**Which of the crystals of four elements has the required Young's modulus?**

Here we search 12 crystals of four elements for a Young's modulus of 46.79 GPa, allowing 10.00 GPa either way. Every calculation is a PET-OMat-S run in UPET 0.3.1, made for one candidate before moving on. Earlier calculations have provided the volume per atom for every candidate. These are collected in the following table.

| candidate | volume per atom (Å³) |
|---|---|
| Mg2Be2TeSe3 (R3m) | 23.5 |
| HfTaNbN3 (P2_1/m) | 11.2 |
| Zr2Hf2CN3 (R3m) | 12.1 |
| Mg2Cd2TeSe3 (C2) | 30.0 |
| AlGa4SbAs4 (Imm2) | 24.9 |
| Mn6AlNiC2 (P4/mmm) | 11.0 |
| Na3Li4AgSe4 (P-43m) | 22.1 |
| Zr2NbRu3Si3 (Amm2) | 15.7 |
| Zn2HgSeS2 (P3m1) | 23.5 |
| Ni3MoSi2Ge2 (Pm) | 13.8 |
| AlNiCuIr (Pmmm) | 12.6 |
| Zr2HfVN4 (C2/m) | 11.3 |

We are guided by earlier results for crystals of four elements: within this group, a larger volume per atom mostly goes with a lower Young's modulus.

For the first candidate, Zn2HgSeS2, we obtain a Young's modulus of 63.72 GPa. Since the value is too high, we choose AlGa4SbAs4, with a larger volume per atom of 24.9 Å³, and obtain 89.38 GPa. With AlGa4SbAs4 the value has moved the wrong way, which shows that the volume per atom is not the only factor. We carry on with the search. To bring the value down, we move to Mg2Cd2TeSe3, whose volume per atom of 30.0 Å³ is larger. Its result is 40.57 GPa. So this is the crystal we were seeking, and no further candidates need be examined.